Task: pick out, from 10 crystals that contain indium, one with a Young's modulus of 130 GPa (within 9 GPa). The Young's modulus comes from PET-OMAD-S runs in UPET, one crystal per run.

The table shows the mean nearest-neighbour distance for every candidate, taken from earlier calculations.

| candidate | structure | mean nearest-neighbour distance (Å) |
|---|---|---|
| Ga3InSb3P | R3m | 2.53 |
| AlGaIn2AsP3 | Cm | 2.42 |
| Al2In3Sb3P2 | Imm2 | 2.60 |
| K2NaInF6 | Fm-3m | 2.28 |
| InBi | P4/mmm | 3.42 |
| K2AlInTe4 | I-42m | 2.90 |
| Sc4AlInN6 | C2/m | 2.16 |
| ScInCu2W4O16 | C2 | 1.89 |
| AlIn2Sb3 | I-4m2 | 2.75 |
| ScIn2N3 | P-3m1 | 2.28 |

We use a rule from earlier results for crystals that contain indium. A larger mean nearest-neighbour distance usually comes with a lower Young's modulus. This guides the choice.

First up is AlGaIn2AsP3, with a result of 86 GPa. This is below the target. Next comes K2NaInF6, whose mean nearest-neighbour distance is smaller: 2.28 Å. It gives 55 GPa. So K2NaInF6 moved us away from the target. The rule of thumb fails here, and the mean nearest-neighbour distance is not the whole story. The search goes on. A smaller mean nearest-neighbour distance should bring the value up. So we try ScInCu2W4O16, at 1.89 Å. The result is 132 GPa. This crystal meets the target of 130 GPa. The search is complete.